Setting the band gap of Na2S (antifluorite) through the biaxial strain in the (001) plane

The task was to find, by calculation with PBEsol in ABINIT 10.8.3, the biaxial strain in the (001) plane at which Na2S (antifluorite) has a band gap of 2.287 eV within 0.010 eV. Keep in mind that we can run it at -2, -1, 0, +1 and +2 %, and at no other setting.

The first setting tried was 0 %, and it gave 2.421 eV.

This is above the target, but a single run doesn't show which way to move. A second run at +2 % gave 2.293 eV.

That meets the target within the tolerance, so there was no need to go further. In all, the search used two runs.